Choosing the pressure that gives FeS2 (Pnnm) a wanted lattice parameter a

The task is to find the pressure that gives FeS2 (Pnnm) a lattice parameter a of 4.291 Å. The result may differ from the target by 0.006 Å. Each run uses PBEsol in VASP. The only settings that can be computed are 0, 5, 10 and 15 GPa.

The first setting tried is 0 GPa. The calculation gives 4.370 Å. The current value is too high. From physics, pressure usually shortens the lattice parameters. The search therefore moves to 10 GPa. This run gives 4.289 Å.

That meets the target of 4.291 Å. No further runs are needed. An interpolation between the runs puts exactly 4.291 Å at about 9.75 GPa.